This search looks for the share of As replaced by Sb that brings the density of states near the Fermi level of AlAs (rock salt) to 0.471 states/eV per atom (tolerance 0.006 states/eV per atom). Calculations use r2SCAN in the unnamed code. The available settings are limited to 0, 25, 50 and 100 %, and the answer must be sought among these.

We started at 25 % and got 0.390 states/eV per atom.

Too low so far. To see which direction helps, a second run at 0 %: 0.353 states/eV per atom.

Going by a linear estimate, about 80 %. The nearest setting is 100 %, giving 0.468 states/eV per atom.

Close enough to 0.471 states/eV per atom, so we're done.